# Searching magnesium-doped crystals that contain germanium for a target substitution energy

This protocol describes a search through 8 magnesium-doped crystals that contain germanium for a substitution energy of 1.8 eV, within 0.1 eV. The candidates are calculated one by one with the unnamed plane-wave code at the r2SCAN level. For each candidate, the distance to the site's neighbours is known from previous calculations, as listed here.

```
candidate   crystal structure                                                               defect  mean distance to neighbours (Å)
Na2Ge3P3                 C2/m                                           Mg-doped, cell of 32 atoms                           3.3008
SiGe                     R-3m                                           Mg-doped, cell of 28 atoms                           2.5501
Pd5GeSn                P4/mmm                                           Mg-doped, cell of 28 atoms                           2.8249
Ac4LiHgGe2               R-3m                                           Mg-doped, cell of 32 atoms                           3.4379
Sc2Au2GeSn              P-4m2                                           Mg-doped, cell of 24 atoms                           2.7070
La3ScGe3                P-6m2                                           Mg-doped, cell of 28 atoms                           2.6530
GeTe                      R3m                                           Mg-doped, cell of 32 atoms                           3.0247
LiGeBO4                   I-4  Mg-doped, −1.2% biaxial strain in the (001) plane, cell of 56 atoms                           1.9760
```

Among magnesium-doped crystals that contain germanium, a larger distance to the site's neighbours mostly goes with a lower substitution energy, as earlier results show. We use this to choose which candidate to calculate. The first candidate is Mg-doped Na2Ge3P3. Its substitution energy comes out as 1.5 eV. The value falls short of the target. A candidate with a smaller distance to the site's neighbours is Mg-doped GeTe (3.0247 Å), and its result is -1.7 eV. Mg-doped GeTe does not follow the rule of thumb: its result lies further from the target. This shows that the distance to the site's neighbours is not all that matters. The search continues. We are below the target and go to a smaller distance to the site's neighbours: the calculation for Mg-doped LiGeBO4, with a distance to the site's neighbours of 1.9760 Å, yields 2.1 eV. That is too high, so a crystal with a larger distance to the site's neighbours is next: Mg-doped SiGe, with a distance to the site's neighbours of 2.5501 Å. It gives 1.9 eV. This crystal is therefore the one we were looking for, and the search ends after four runs.